I was looking for one among 13 crystals that contain antimony with a minimum direct gap of 1.5 eV, to within 0.1 eV. Each candidate was calculated in turn in VASP using r2SCAN. I used structures that had been relaxed beforehand with PBEsol. Each candidate's mean atomic mass was known in advance and is given here.

| candidate | mean atomic mass (u) |
|---|---|
| Al2Ga2SbAs3 (Fmm2) | 67 |
| Al3SbAsP (Imm2) | 51 |
| Sb2TeS2 (I4_1md) | 87 |
| InSbTe2S (Pm) | 105 |
| LiZn3SbO6 (R-3c) | 38 |
| CsSbP2O8 (P-3) | 37 |
| Al2InSb3 (P3m1) | 89 |
| AlPb2SbO6 (P4/mmm) | 66 |
| CaPbSb4O12 (P-31m) | 51 |
| Ga5SbP4 (I-4m2) | 59 |
| WSb2O6 (Aea2) | 58 |
| AlGa4In2Sb7 (Imm2) | 99 |
| Al2GaInSb4 (Cm) | 91 |

Earlier results for crystals that contain antimony showed that those with a higher mean atomic mass mostly had a smaller minimum direct gap, so I used that to guide the choice.

I started with Al2InSb3, which gave 0.9 eV. Too low, so I moved to a lower mean atomic mass and tried AlPb2SbO6, whose mean atomic mass is 66 u. The result was 1.5 eV. The result was within the tolerance, so the search among the crystals ended here after two runs.